This page records a search for the share of Sc replaced by In that brings the volume per atom of YSc2AlN4 (R3m) to 11.785 Å³ (tolerance 0.040 Å³), using PBEsol as implemented in VASP 6.6.1. Only the following settings can be computed: 0, 25, 50, 75 and 100 %.

The search begins at 100 %, where the result is 11.944 Å³. The value from the first run, taken at an end of the range, was too high. Since the search cannot go further in that direction, it proceeds to 75 %, where the value is 11.777 Å³.

The tolerance is satisfied with this run, which concludes the search after two runs. An interpolation between the runs places the exact target of 11.785 Å³ near 76.2 %.